# Finding the share of Sc replaced by Y that gives Sc2InN3 (P4/mmm) a target lattice parameter a

You vary the share of Sc replaced by Y for Sc2InN3 (P4/mmm) until its lattice parameter a comes to 3.217 Å within 0.010 Å. The calculations run in the unnamed plane-wave code with r2SCAN. For this task, you pick your runs from 0, 12.5, 62.5, 87.5 and 100 % and from nothing else.

You start at 62.5 % and obtain 3.351 Å. That is too high, and one run does not show which way to go, so the second run uses 12.5 %. It gives 3.243 Å. The last two runs, joined by a straight line, suggest about 0 %. The closest available choice is 0 %, and it yields 3.214 Å. That meets the target within the tolerance. The search ends here, after three runs.